**Required biaxial strain in the (001) plane for a given mean nearest-neighbour distance of CoNi3Si8 (Cmmm)**

This memo records a search for the biaxial strain in the (001) plane at which CoNi3Si8 (Cmmm) reaches a mean nearest-neighbour distance of 2.3143 Å, give or take 0.0010 Å. All runs use PBEsol in VASP. Only the following settings can be run: -0.5, 0, +0.5 and +1 %.

A first calculation at 0 % yields 2.3012 Å. It is known that stretching a crystal usually moves its atoms apart. The value I have is too low, so I stepped to +0.5 % on the appropriate side and obtained 2.3076 Å.

From the last two runs, a linear estimate points to about +1.02 %, so I chose +1 % as the nearest available setting. It gives 2.3139 Å. That is within tolerance, so I stopped there.